The aim is to find the pressure that brings the density of Sc3InN4 (C2/m) to 5.41 g/cm³, to within 0.01 g/cm³. Calculations use SevenNet-l3i5 in SevenNet. We can run at 0, 1.5, 3, 4.5 and 6 GPa only.

Starting at 1.5 GPa, the calculation yields 5.36 g/cm³. Next comes 3 GPa, chosen because pressure raises the density and the value so far is too low. This run gives 5.41 g/cm³. Since this falls within the tolerance, no further run is needed.